Matching a desired minimum direct gap across crystals of four elements

Calculations with VASP at the RPBE level are applied to 15 crystals of four elements, one at a time, to find a crystal whose minimum direct gap is 3.647 eV within 0.100 eV. The table below lists the formation energy of each candidate, taken from earlier calculations.

| candidate | formation energy (eV/atom) |
|---|---|
| VInSi2O8 (I-4m2) | -1.95 |
| BaSrTi2O6 (Fm-3m) | -2.92 |
| SrHfAl2O6 (R32) | -2.79 |
| CaTiAl2O6 (I-42m) | -2.63 |
| AlInAsP (P3m1) | -0.34 |
| BaSrHf2O6 (Pmm2) | -3.19 |
| BaTiAl2O6 (I-42m) | -2.48 |
| CsPbIF2 (Pmmm) | -2.00 |
| YScAl2N4 (R3m) | -1.16 |
| ScAl2InN4 (R3m) | -0.71 |
| GaBSbP (P3m1) | -0.02 |
| InFe2BiO6 (R3) | -1.15 |
| ZrHfPb2O6 (R3m) | -2.39 |
| SrTi2PbO6 (Fm-3m) | -2.54 |
| ZrHfPb2O6 (P4/mmm) | -2.35 |

For crystals of four elements, earlier results show that the formation energy and the minimum direct gap mostly move in opposite directions, with a higher formation energy usually coinciding with a smaller minimum direct gap, and the search made use of this.

ZrHfPb2O6 (R3m) is taken as the first candidate and yields 3.179 eV. The value lies below the target, which points to a candidate whose formation energy is lower. For SrHfAl2O6, with -2.79 eV/atom, the result is 3.669 eV. As this result meets the target within the tolerance, this crystal is the one being looked for, and the search was complete after two runs.